We determine, with PBE calculations in SIESTA, the biaxial strain in its plane that brings the minimum optical phonon frequency of NiCl2 (single layer) to 158.51 cm⁻¹ within 0.80 cm⁻¹. The available settings are limited to -1.2, 0, +1.2 and +2.4 %.

The first run, at 0 %, gives 163.75 cm⁻¹. The result is too high. With only one point the direction is unknown, so the next run is at +2.4 %, giving 156.58 cm⁻¹. A linear estimate from the last two runs places the target near +1.8 %. The closest setting that can be run is +1.2 %, and it gives 160.57 cm⁻¹. Between the adjacent settings +1.2 % and +2.4 % the result crosses 158.51 cm⁻¹, but neither run is within the tolerance. Of the two, +2.4 % comes closest with 156.58 cm⁻¹. Interpolating linearly, the target would be reached near +1.8 %.